### Search for the strain along [010] under uniaxial stress that gives Al2O3 (C2/m) a target volume per atom

At which strain along [010] under uniaxial stress does Al2O3 (C2/m) have a volume per atom of 9.43 Å³? A deviation of up to 0.01 Å³ is accepted. The search uses PET-OMAD-S+D3(BJ) calculations run in UPET 0.3.1. No runs can be made at settings other than 0, +1.5, +3 and +4.5 %.

The search starts at +4.5 %. The result is 9.50 Å³. The last result was too high. It follows from physics that stretching a crystal usually gives it more volume. The search accordingly proceeds to +3 %. The run gives 9.43 Å³. At +3 % the value is 9.43 Å³. This is close enough to 9.43 Å³. In total, two runs were made.